Adjusting the pressure to obtain a given minimum direct gap in GaInSeS (P-6m2)

At which pressure does the minimum direct gap of GaInSeS (P-6m2) come to 1.10 eV, within 0.02 eV? I answered this with calculations using r2SCAN+rVV10 in VASP. The crystal structures had been relaxed with PBE+D3(BJ) before these calculations. Only 0, 2, 4 and 6 GPa can be used as settings.

Starting at 4 GPa, I obtain 1.20 eV. The value is too high. Since one run alone does not indicate the direction, I tried 6 GPa next and obtained 1.33 eV.

A linear estimate from the last two points gives about 2.5 GPa, so I chose the nearest available setting, 2 GPa. This yields 1.09 eV. This falls within the tolerance, which ends the search after three runs.

Below, each run mentioned in the text appears in the order in which I performed it.

```
pressure (GPa)	minimum direct gap (eV)
4	1.20
6	1.33
2	1.09
```